This entry searches 9 sheets that contain zirconium for an ionisation energy of 7.23 eV, within 0.04 eV. Each candidate is calculated in turn with PBE0@PBE in GPAW 26.7.0. The geometries used here come from an earlier relaxation with PBE+D3(BJ). Earlier calculations provide these values of the band gap:

| candidate | form | band gap (eV) |
|---|---|---|
| Zr2Se3S | 2 layers | 1.855 |
| Zr2HfSe6 | 2 layers | 1.772 |
| ZrS2 | 3 layers | 2.601 |
| ZrHf3S8 | 2 layers | 2.687 |
| ZrHfSe2S2 | 2 layers | 1.991 |
| ZrMo2O8 | 3 layers | 5.651 |
| ZrHf2Se6 | 3 layers | 1.756 |
| ZrHfSeS3 | 2 layers | 2.283 |
| ZrHf2Se4S2 | 2 layers | 1.931 |

The choice is guided by earlier results for sheets that contain zirconium. In these, a larger band gap mostly comes with a higher ionisation energy.

The first candidate is Zr2Se3S. Its ionisation energy comes out at 6.44 eV. This is too low. A crystal with a larger band gap is next: ZrS2, with 2.601 eV. It gives 7.24 eV. That is close enough to 7.23 eV. This crystal is the one looked for.